This search looks for the biaxial strain in the (0001) plane at which AlAs (wurtzite) reaches a volume per atom of 22.66 Å³, within 0.09 Å³. I ran the calculations with GFN1-xTB in tblite. In this setup, runs are possible only at -3, -1.5, 0, +1.5 and +3 %.

The first run, at -1.5 %, gave 21.23 Å³. The value so far is too low. Since stretching a crystal usually gives it more volume, I moved to +1.5 %, which gave 22.17 Å³.

The linear estimate from the two latest runs is +3.1 %. Taking the nearest setting, +3 %, I obtained 22.65 Å³. The result lies within the tolerance of the target, so no further runs are needed.